Calculations with r2SCAN in VASP 6.6.1 are used to find a pressure for SrFe2As2 (I4/mmm). At that setting, the density should equal 7.2 g/cm³ within 0.1 g/cm³. Only the settings 0, 2.5, 5 and 10 GPa can be computed. Values between them are not available.

We begin at 5 GPa. The result is 6.8 g/cm³.
So far the result is too low. It is known that pressure raises the density. The search therefore moves to 10 GPa. The value there is 7.2 g/cm³.
The result is close enough to 7.2 g/cm³. The search is complete after two runs.